You vary the biaxial strain in the (11-20) plane for Si3N4 (P31c) until its density comes to 3.107 g/cm³ within 0.004 g/cm³. The calculations run in MACE with MACE-MPA-0. You can run the calculation only at -1, -0.5, 0, +0.5 and +1 %.

Run one uses 0 % and returns 3.126 g/cm³. So far the result is too high. We know that stretching a crystal usually lowers its density. This tells us which side to search, and the next run uses +0.5 %, which gives 3.105 g/cm³. The value is within the tolerance, and the search ends after two runs.